# Finding a crystal with a chosen electron affinity among films that contain antimony

Which of these 11 films that contain antimony has an electron affinity of 4.348 eV, within 0.030 eV? We find out by running PBE in Quantum ESPRESSO 7.5 on one candidate at a time. We know the band gap of every candidate from earlier calculations. The table shows them.

| candidate | crystal structure | film | band gap (eV) |
|---|---|---|---|
| CdSb(001) | Pbca | 8.7 Å | 0.7 |
| LaSbSe2O(100) | P4/nmm | 8.1 Å | 0.8 |
| In3SbP2(100) | I-4m2 | 8.8 Å | 0.6 |
| Al4GaSbAs4(11-20) | R3m | 6.2 Å | 0.2 |
| Al2Ga4Sb4AsP(010) | – | 9 Å, P at the surface | 0.7 |
| In3Sb2P(11-20) | P3m1 | 9.1 Å | 0.8 |
| Ga3SbAs2(11-20) | P3m1 | 6.3 Å | 0.3 |
| AlGaSbP(11-20) | – | 8 Å, Sb at the surface | 1.2 |
| Ga2InSb2P(11-20) | P3m1 | 8.7 Å | 0.9 |
| AlGa2SbAs2(11-20) | P3m1 | 8.4 Å | 1.0 |
| In3SbAs2(100) | Imm2 | 6.7 Å | 0.5 |

We lean on a trend from earlier results. In films that contain antimony, the ones with a larger band gap mostly show a smaller electron affinity, and that tells us where to look.

We begin with CdSb(001) and get 3.763 eV. That is too low, so we pick a crystal with a smaller band gap: Ga3SbAs2(11-20), at 0.3 eV, which gives 4.575 eV. We take a linear estimate through the last two results: a band gap of about 0.4 eV. The best match left is In3SbAs2(100), at 0.5 eV, which gives 4.330 eV. So this is the crystal we are looking for, and we stop after three runs.